Finding the share of Ag replaced by Pt that gives Ag2Au (C2/c) its target volume per atom

At which share of Ag replaced by Pt does the volume per atom of Ag2Au (C2/c) hit 16.45 Å³, within 0.05 Å³? We find out by running PBEsol calculations in CP2K. For this study, runs are limited to 0, 25, 50, 75 and 100 %, with nothing in between.

We start at 75 % and get 15.93 Å³.

This falls short of the target, but from one run the direction is unclear. A run at 100 % gives 15.72 Å³.

Wrong direction. We turn around and run 50 %, which gives 16.19 Å³.

The straight line through the two most recent runs hits the target around 22 %. At 25 %, the nearest available setting, we get 16.45 Å³.

The search ends here, since this is within the tolerance. Total: four runs.